The goal is a density of 3.81 g/cm³ for Al3In2P4N (R3m), within 0.01 g/cm³. We change the pressure and calculate the density with SevenNet-0, using SevenNet. Only the settings 0, 2, 4 and 6 GPa can be used for the runs.

The first run is at 0 GPa. It gives 3.62 g/cm³.
The value so far is too low. Since pressure raises the density, we move to 2 GPa. It gives 3.72 g/cm³.
A linear estimate from the last two runs gives about 3.8 GPa. The nearest setting available is 4 GPa. There we get 3.81 g/cm³.
This is within the tolerance, so the search ends.